One candidate at a time, HSE06 calculations in Quantum ESPRESSO give the ionisation energy of 11 films with (110) faces, until one reaches 5.56 eV within 0.09 eV. These calculations start from structures relaxed with another method, PBE.

The following table lists the band gap for each candidate, taken from earlier calculations.

| candidate | crystal structure | film | band gap (eV) |
|---|---|---|---|
| KCl(110) | – | 8 Å, K at the surface | 5.3 |
| LiH(110) | rock salt | 14.2 Å | 4.1 |
| AlP(110) | zinc blende | 15.6 Å | 2.0 |
| BP(110) | zinc blende | 8.0 Å | 1.4 |
| Si(110) | Ia-3 | 14.1 Å, H-capped | 0.4 |
| ScN(110) | rock salt | 9.6 Å | 1.4 |
| KNa2Cl3(110) | – | 8 Å, Na at the surface | 4.6 |
| SrS(110) | rock salt | 12.8 Å | 3.0 |
| KBH4(110) | F-43m | 9.4 Å | 6.4 |
| CsRb2I3(110) | – | 10 Å, Rb at the surface | 3.9 |
| Rb2KCl3(110) | – | 8 Å, Rb at the surface | 5.2 |

The choice of candidate follows a trend from earlier results for films with (110) faces: where the band gap is larger, the ionisation energy is mostly higher as well. The first run, for SrS(110), yields an ionisation energy of 4.71 eV. With the value too low, KNa2Cl3(110) follows, with a larger band gap of 4.6 eV. It yields 6.91 eV. Drawing a straight line through the last two results places the target near a band gap of 3.6 eV. Next is CsRb2I3(110) (3.9 eV), which gives 5.66 eV. The search ends without a match. Based on the results so far and the rule that guided the search, the wanted crystal should have a band gap between 3.0 eV and 3.9 eV, but none of the untried candidates falls in this range. The closest result came from CsRb2I3(110), with 5.66 eV.